**The volume per atom of W2TeSe3 (P3m1) as a function of biaxial strain in the (0001) plane: locating a target value**

Using rev-vdW-DF2 in VASP, we search for the biaxial strain in the (0001) plane at which the volume per atom of W2TeSe3 (P3m1) equals 21.92 Å³, give or take 0.03 Å³. Since calculations could be done at -0.5, 0, +0.5 and +1 % only, the question must be answered among these values.

A first calculation at 0 % yields 21.74 Å³.

Because stretching a crystal usually gives it more volume and the current value is too low, the search moves to +1 %. The result there is 22.07 Å³.

A linear estimate based on the last two results gives about +0.55 %. The closest setting available is +0.5 %, and there the result is 21.90 Å³.

The result is therefore acceptable and no further runs are needed.